Calculations with SevenNet-l3i5 in SevenNet are used, one candidate at a time, to find which of 14 crystals of space group P4/mmm has a shear modulus of 74.0 GPa to within 3.0 GPa. For each candidate, the volume per atom is already known from earlier calculations and is given in the following table.

```
candidate   volume per atom (Å³)
FeCo2Ni                     10.3
Ba2SrHf3O9                  14.6
Zn2SeS                      18.1
Mg2AgAu                     18.3
Ba3ZrHf2O9                  15.0
Ba2MnSnO6                   13.8
NaEuTl2                     29.9
CaSn2PbO6                   13.7
LiNb4O5F                    13.3
Al5Ni                       14.8
Ca2ZrHfO6                   14.1
NbAlRu2                     14.8
NbNi2Rh                     13.5
LaScIn6                     25.3
```

Among crystals of space group P4/mmm, a larger volume per atom has mostly gone with a lower shear modulus in earlier results, and the choice of candidates follows this. Starting with FeCo2Ni, the calculation gives 121.0 GPa. Since the value is too high, a crystal with a larger volume per atom is chosen next. This is Zn2SeS, with 18.1 Å³, and it gives 32.2 GPa. The last two results, joined by a straight line, point to a volume per atom of about 14.4 Å³. With 14.6 Å³, Ba2SrHf3O9 comes closest of the remaining candidates. Its result is 97.0 GPa. Drawing a straight line through the last two results places the target near a volume per atom of 15.8 Å³. The closest remaining candidate is Ba3ZrHf2O9, with 15.0 Å³, which yields 94.8 GPa. Taken together, the four runs narrow the expected volume per atom of the wanted crystal to the range between 15.0 Å³ and 18.1 Å³, with 74.0 GPa as the aim. None of the candidates not yet tried lies in that range, so the search stops here. The closest value obtained was 94.8 GPa, for Ba3ZrHf2O9.